To find a crystal with a density of states near the Fermi level of 0.68 states/eV per atom (within 0.01 states/eV per atom) among 8 films with (001) faces that contain selenium, I ran r2SCAN calculations in the unnamed plane-wave code, one candidate after another. The candidates' mean nearest-neighbour distances, from calculations done earlier, are set out in this table:

```
candidate,crystal structure,film,mean nearest-neighbour distance (Å)
TiSe(001),Pnma,12.5 Å,2.54
NbPSe(001),Immm,12.4 Å,2.54
Ta4InTe4Se4(001),F-43m,11.2 Å,2.61
CuPSe(001),Pnma,8.0 Å,2.20
PdSe2(001),Pa-3,12.7 Å,2.45
ThBiSe(001),P4/nmm,8.7 Å,3.17
Ni3Se4(001),C2/m,5.3 Å,2.22
CsSeO4(001),I4_1/amd,14.6 Å,1.89
```

Past results for films with (001) faces that contain selenium show the mean nearest-neighbour distance and density of states near the Fermi level moving in opposite directions for the most part, with a larger mean nearest-neighbour distance generally meaning a lower density of states near the Fermi level. That shaped the order of the search. First up was ThBiSe(001), at 0.51 states/eV per atom. With the result too low, I turned to TiSe(001), which has a smaller mean nearest-neighbour distance (2.54 Å), and obtained 0.67 states/eV per atom. This crystal fits the target, so no further candidates needed checking.